Determination of the strain along [0001] under uniaxial stress at which Al3GaS6 (R3) attains a specified band gap

At which strain along [0001] under uniaxial stress does the band gap of Al3GaS6 (R3) come to 2.08 eV, to within 0.01 eV? This is answered here by SCAN calculations using VASP 6.6.1. The calculations were performed on structures previously relaxed at the PBE level. The available settings are restricted to 0, +0.75, +1.5 and +2.25 %.

The initial run is carried out at +1.5 % and gives 2.13 eV. This is too high. Since one run does not show which direction to take, a second run is made at 0 %, giving 2.21 eV. The last two runs, joined by a straight line, put the target at roughly +2.44 %. The run is made at +2.25 %, the nearest available setting, and gives 2.08 eV. The target of 2.08 eV is thus reached within the tolerance, and the search ends here.